Screening crystals that contain aluminium for a target longitudinal speed of sound

Calculations with SIESTA at the LDA level were carried out candidate by candidate to find which of 8 crystals that contain aluminium has a longitudinal speed of sound of 4.673 km/s within 0.200 km/s.

The following table lists the mean atomic mass, already known, for each of the candidates.

```
candidate	mean atomic mass (u)
AlAgHg2Te4 (I-42m)	131
AlP (zinc blende)	29
Al2PN (P3m1)	25
GaAlP2 (P-4m2)	40
TaAl3 (I4/mmm)	65
AlAuTe2 (I-42d)	120
Al2CoCu (Heusler)	44
Li2AlPd (F-43m)	37
```

In earlier results for crystals that contain aluminium, crystals with a higher mean atomic mass mostly had a lower longitudinal speed of sound, which guides the selection here.

The first candidate is AlAgHg2Te4, with a calculated longitudinal speed of sound of 3.298 km/s. Being too low, this led us to a candidate with a lower mean atomic mass, namely AlAuTe2 (120 u), for which the calculation gives 3.564 km/s. On a linear estimate, the target should be met at a mean atomic mass near 74 u. TaAl3, with a mean atomic mass of 65 u, is the nearest of the remaining crystals and gives 6.474 km/s. The search therefore concludes without finding a suitable crystal. According to the guiding rule and the values obtained so far, the mean atomic mass of the wanted crystal should lie between 65 u and 120 u, but every untried candidate lies outside this window. The nearest value, 3.564 km/s, was found for AlAuTe2.